## Finding the biaxial strain in the (10-10) plane at which SiC (P6_3mc) reaches a set mean nearest-neighbour distance

For SiC (P6_3mc), find the biaxial strain in the (10-10) plane at which the mean nearest-neighbour distance comes to 1.8926 Å within 0.0010 Å. Each run is a calculation with EDIP in LAMMPS 22 Jul 2025. Runs can be done only at -1.5, 0, +1.5 and +3 %.

The first run, at 0 %, gives 1.8889 Å.

Known from physics: stretching a crystal usually moves its atoms apart. With the current value too low, the search moves to +3 % and obtains 1.8959 Å.

Drawing a straight line through the last two results puts the target at about +1.6 %, so +1.5 % is run next and gives 1.8920 Å.

This is within the tolerance, so the search ends here.